Target: a Fermi velocity of 8.064 ×10⁵ m/s for TiNbN2 (P4/mmm), within 0.007 ×10⁵ m/s. Setting to vary: strain along [110] under uniaxial stress. Each value is calculated with PBEsol in FLEUR. These calculations start from structures relaxed with PBE. The setting is limited to a fixed set. It can take -1, -0.5, 0, +0.5 and +1 %, and nothing in between.

The first run is at 0 %. It gives 8.176 ×10⁵ m/s. That is above the target. A single run cannot tell the direction, so we also try +1 %. It gives 8.063 ×10⁵ m/s. That is close enough to 8.064 ×10⁵ m/s. We stop here.